## Adjusting pressure to set the maximum zone-centre phonon frequency without LO shift of HfAu2 (I4/mmm)

Calculations with SevenNet-l3i5 in SevenNet were used to find the pressure at which the maximum zone-centre phonon frequency without LO shift of HfAu2 (I4/mmm) came to 145 cm⁻¹, to within 1 cm⁻¹. Runs were available for 0, 3, 6 and 9 GPa, and only for these.

The first run, at 0 GPa, gave 133 cm⁻¹. The first run used a setting at one end of the range and gave a value that was too low. The search therefore moved to the only side left and tried 6 GPa, which gave 141 cm⁻¹. A linear estimate from the last two runs put the target at about 9.0 GPa. The run was made at 9 GPa, the closest setting available, and gave 146 cm⁻¹. This result, 146 cm⁻¹ at 9 GPa, met the target, and the search stopped after three runs.

Every run mentioned above appears in the table that follows, ordered as it was carried out.

| pressure (GPa) | max. phonon at Γ, no LO shift (cm⁻¹) |
|---|---|
| 0 | 133 |
| 6 | 141 |
| 9 | 146 |